## Search over biaxial strain in the (0001) plane for a chosen maximum zone-centre phonon frequency without LO shift of CdPbI4 (P3m1)

Target: a maximum zone-centre phonon frequency without LO shift of 136 cm⁻¹ for CdPbI4 (P3m1), within 1 cm⁻¹. Calculations with LDA in CP2K 2026.2 search over biaxial strain in the (0001) plane. The search is limited to runs at 0, +1.2, +2.4 and +3.6 %.

Run one: 0 %, with 143 cm⁻¹. The first run used the extreme setting and gave a value that is too high, so only settings on one side remain. The next is +1.2 %, which gives 140 cm⁻¹. A straight line through the last two runs reaches the target at about +2.8 %. The nearest available setting, +2.4 %, gives 136 cm⁻¹. That is close enough to 136 cm⁻¹, within tolerance, so no further run is made.

The runs above, in sequence:

| strain (%) | max. phonon at Γ, no LO shift (cm⁻¹) |
|---|---|
| 0 | 143 |
| 1.2 | 140 |
| 2.4 | 136 |